**Searching crystals of space group P6/mmm for a target volume per atom**

The question is which of 11 crystals of space group P6/mmm reaches a volume per atom of 24.93 Å³, within 0.50 Å³. I compute the candidates one by one with PBE in VASP.

The table gives the known mean atomic mass of each candidate.

```
candidate,mean atomic mass (u)
Dy3O2,103.90
ScSb2N3,55.08
TbBe2H2,35.79
GaCo,64.33
Be2CdS,40.62
As2CO3,34.98
GeSnSe3,85.65
BeCd3S4,59.31
HgH3,50.90
ZnSn2N3,57.47
LiTaBr4,84.58
```

Among crystals of space group P6/mmm, those with a higher mean atomic mass have mostly shown a larger volume per atom in earlier results. I relied on this when selecting candidates.

For ScSb2N3, the first candidate, I get 15.26 Å³.

Too low, so next comes GeSnSe3 with a higher mean atomic mass of 85.65 u, giving 31.81 Å³.

The result is too high. I move to a lower mean atomic mass and try GaCo (64.33 u), which gives 14.50 Å³.

From a straight line through the last two points, the target should lie at a mean atomic mass of about 77.18 u. Among the remaining crystals, LiTaBr4 at 84.58 u is closest. It gives 24.64 Å³.

It matches the target of 24.93 Å³, so the search ends with this crystal.